## Searching crystals of four elements for a chosen formation energy

Our task is to find a crystal. It should have a formation energy of −0.5742 eV/atom, within 0.0700 eV/atom. The candidates are 11 crystals of four elements, and we calculate them one by one with SevenNet-0 in SevenNet 0.13.0. For each candidate, the volume per atom has been calculated before. These values are collected below.

| candidate | structure | volume per atom (Å³) |
|---|---|---|
| Ba3RuSn2O9 | P-3m1 | 14.41 |
| AlGaSbAs | Pm | 26.72 |
| La2Pd4As3P | Amm2 | 19.50 |
| Sr2HfRuO6 | P4/mcc | 13.28 |
| SnPbB2O6 | R-3 | 12.48 |
| Rb3K3Ag2O2 | P-4m2 | 33.22 |
| NaPb2IO6 | Fm-3m | 14.26 |
| SrMnCuAs2 | I-4m2 | 20.79 |
| SrGeTeS6 | P312 | 25.89 |
| Na2Mg2CO | R3m | 15.65 |
| HfCd2SnO6 | Cm | 14.11 |

For crystals of four elements, a larger volume per atom mostly goes with a higher formation energy. Earlier results show this. It helps us pick the next candidate. First we calculate SrGeTeS6. The result is −0.4016 eV/atom. This result is too high. So we pick a crystal with a smaller volume per atom. We choose SrMnCuAs2, whose volume per atom is 20.79 Å³. It gives −0.5653 eV/atom. This crystal fits. The search is over.